The volume per atom of BAs (zinc blende) is to be brought to 14.09 Å³, within 0.03 Å³, by adjusting the biaxial strain in the (110) plane. Each setting is calculated with PBEsol using GPAW. Calculations are available only at the following settings: -1, 0, +1 and +2 %.

The first run, at 0 %, gives 13.60 Å³.
It is known that stretching a crystal usually gives it more volume. With the current value too low, the next run therefore uses +1 % and returns 13.84 Å³.
A linear estimate based on the last two runs gives about +2.0 %. Taking the nearest available setting, +2 %, the result is 14.08 Å³.
That is close enough to 14.09 Å³, and no further runs are made. In total three runs were needed.

The following table gives each of these runs in turn, in the order in which they were carried out.

| strain (%) | volume per atom (Å³) |
|---|---|
| 0 | 13.60 |
| 1 | 13.84 |
| 2 | 14.08 |